Calculations with MS2 in VASP were made to find at which biaxial strain in the (001) plane the band gap of AlB2N3 (Cm) would come to 3.301 eV, with a tolerance of 0.008 eV. The calculations started from structures that had already been relaxed with rev-vdW-DF2. Only the settings -2.4, -1.2, 0, +1.2 and +2.4 % were open to calculation.

The search began at 0 %, where the value came out at 3.434 eV. As the result lay above the target and the direction was not yet known, a second run was made at +2.4 %. This gave 3.300 eV. It fell within the tolerance, so the search stopped at this point. By interpolation between the runs, exactly 3.301 eV corresponded to about +2.38 %.